Finding the right share of Mo replaced by W for a chosen density in ZrMo2N3 (Cmc2_1)

The task is to find the share of Mo replaced by W at which ZrMo2N3 (Cmc2_1) has a density of 9.606 g/cm³, within 0.200 g/cm³, using PBEsol calculations in VASP. The search is confined to 0, 25, 50, 75 and 100 %, as these are the only settings at which runs can be made.

The search opens at 75 %, with a result of 11.953 g/cm³. This lies above the target. A second run at 25 % is needed to find the direction, and it gives 9.680 g/cm³. Close enough: the search is complete.